## Which share of Te replaced by Se gives ZnBeTe2 (R3m) the wanted refractive index

At which share of Te replaced by Se does ZnBeTe2 (R3m) have a refractive index of 2.49, within 0.01? The calculations below, done with r2SCAN in the unnamed code, answer this. Settings other than 0, 33.3, 50, 83.3 and 100 % cannot be run.

The first run, at 100 %, gives 2.44. With the first run at the limit of the range giving a value that was too low, every remaining setting lies on one side of it. Next in line was 83.3 %, which gave 2.50. At 83.3 % the result, 2.50, meets the target of 2.49. That took two runs. An interpolation between the runs places exactly 2.49 at about 86.1 %.